This entry searches 11 crystals that contain sulfur for a volume per atom of 18.48 Å³ within 0.30 Å³, calculating one candidate at a time by LDA in CP2K.

Each candidate's mean atomic mass is given below. These values are known before the search starts.

```
candidate           mean atomic mass (u)
TiSn3TeSe3S4 (R3m)                 74.73
Al2S3 (P-3m1)                      30.03
Cu4HgSe2S3 (Cm)                    70.89
Sn3Se2S (Cmmm)                     91.02
In8Se7S (Pm)                       93.96
MgCd2Sn2S5 (Imm2)                  64.68
MoSeS (Pm)                         68.99
Ti2Se3S (P3m1)                     60.78
Na3PS4 (I-43m)                     28.52
MnS (rock salt)                    43.50
ZrS (P4/nmm)                       61.64
```

For crystals that contain sulfur, earlier results show that a larger volume per atom mostly comes with a higher mean atomic mass. This guides my choice among the candidates.

Beginning with ZrS, I get 16.86 Å³. To bring the value up I take Cu4HgSe2S3, whose mean atomic mass of 70.89 u is higher. It yields 18.85 Å³. A linear estimate from the last two results places the target near a mean atomic mass of 69.17 u. The closest remaining candidate is MoSeS (68.99 u). It gives 18.29 Å³. This crystal fits 18.48 Å³, and it ends the search after three runs.